## Setting the minimum direct gap of MoTeSe (P-6m2) by varying the biaxial strain in the (0001) plane

Our question concerns MoTeSe (P-6m2): which biaxial strain in the (0001) plane yields a minimum direct gap of 0.580 eV within 0.020 eV? We proceed by running LDA (VWN) calculations in FLEUR. Note for reference: the atomic positions and cells were relaxed with PBE+D3(BJ) before these calculations were run. Since calculations could be done at -1, 0, +1 and +2 % only, the question must be answered among these values.

We begin at −1 % and obtain 0.806 eV.

Starting from the end of the range gave a value that was too high. That leaves settings on one side only. With 0 % the result is 0.694 eV.

Drawing a straight line through the last two results, we expect the target near +1.0 %. We therefore run at +1 %, the closest available setting, and obtain 0.591 eV.

Since this is within the tolerance of the target value, the search is complete after three runs.